## A target maximum zone-centre phonon frequency without LO shift among crystals with the half-Heusler structure

Which of 9 crystals with the half-Heusler structure has a maximum zone-centre phonon frequency without LO shift of 82.24 cm⁻¹, within 7.00 cm⁻¹, is settled here by calculating the candidates one after another with CHGNet 0.3.0 in the chgnet package. The mean atomic mass is already known for every candidate and is listed below.

| candidate | mean atomic mass (u) |
|---|---|
| ScPtSb | 120.6 |
| LiZnP | 34.4 |
| YPtSb | 135.2 |
| LuPtSb | 163.9 |
| LaPtBi | 181.0 |
| ZrSO | 46.4 |
| CeSO | 62.7 |
| GdPtBi | 187.1 |
| YPtBi | 164.3 |

Among crystals with the half-Heusler structure, a higher mean atomic mass has mostly gone with a lower maximum zone-centre phonon frequency without LO shift in earlier results, and the choice of candidates follows this.

Starting with CeSO, the calculation gives 273.06 cm⁻¹. With the value too high, YPtBi follows, having a higher mean atomic mass of 164.3 u. It gives 106.55 cm⁻¹. The last two results, joined by a straight line, point to a mean atomic mass of about 179.1 u. With 181.0 u, LaPtBi comes closest of the remaining candidates. Its result is 90.21 cm⁻¹. To bring the value down, the next candidate is GdPtBi, whose mean atomic mass is higher at 187.1 u. The result is 86.80 cm⁻¹. This crystal is therefore the one that was sought.